Lattice parameter c of Si (P6_3/mmc) as a function of pressure

The question is this. At what pressure does the lattice parameter c of Si (P6_3/mmc) reach 6.268 Å, within 0.008 Å? We answer it with PBEsol calculations in VASP. We can only run the calculations at 0, 2, 4 and 8 GPa.

Run one, at 0 GPa, returns 6.324 Å. So far the value is too high. Since pressure usually shortens the lattice parameters, the search moves to 2 GPa. The result is 6.283 Å. Right direction, too small a step. The next run is at 4 GPa, further on, and gives 6.245 Å. The target of 6.268 Å lies between the results for 2 GPa and 4 GPa. These are neighbouring settings. Neither result is within the tolerance. The closest is 2 GPa, at 6.283 Å. A straight line between the two reaches the target at about 2.8 GPa.

For reference, the runs are set out below in the order in which they were done.

```
pressure (GPa)  c (Å)
0               6.324
2               6.283
4               6.245
```